**Which of the crystals that contain zinc has the effective hole mass we are after?**

We are looking for a crystal with an effective hole mass of 1.704 mₑ, within 0.060 mₑ, among 12 crystals that contain zinc. The effective hole mass of each candidate is calculated with r2SCAN+D3(BJ)-ATM in the unnamed plane-wave code, one by one. Earlier calculations already give the minimum direct gap of each candidate, as listed below.

<table>
<tr><th>candidate</th><th>minimum direct gap (eV)</th></tr>
<tr><td>MgZn2Cd3O6 (P31m)</td><td>0.77</td></tr>
<tr><td>ZnAg2SnS4 (Pmn2_1)</td><td>0.84</td></tr>
<tr><td>Zn4TeSe3 (P3m1)</td><td>1.08</td></tr>
<tr><td>Mg4Zn3O7 (C2/m)</td><td>3.73</td></tr>
<tr><td>Zn3BeS4 (P-43m)</td><td>3.45</td></tr>
<tr><td>ZnCdC2O6 (R-3)</td><td>4.79</td></tr>
<tr><td>Zn5Se2S3 (R3m)</td><td>2.13</td></tr>
<tr><td>Zn2SiSnO6 (R3)</td><td>2.92</td></tr>
<tr><td>Zn8Te2Se3S3 (P3m1)</td><td>0.84</td></tr>
<tr><td>Mg2Zn2CdTe5 (Imm2)</td><td>1.99</td></tr>
<tr><td>ZnSn3O4 (Pmm2)</td><td>1.98</td></tr>
<tr><td>CaMg2ZnCd2Se6 (Cm)</td><td>2.08</td></tr>
</table>

For crystals that contain zinc, earlier results show that minimum direct gap and effective hole mass tend to rise together: a larger minimum direct gap mostly means a larger effective hole mass. We use this to pick the next candidate.

1. We start with Mg4Zn3O7, which comes out at 1.422 mₑ.
2. That is too low, so the next pick has a larger minimum direct gap: ZnCdC2O6, at 4.79 eV. It gives 1.720 mₑ.

This crystal fits the target of 1.704 mₑ, and the search ends here.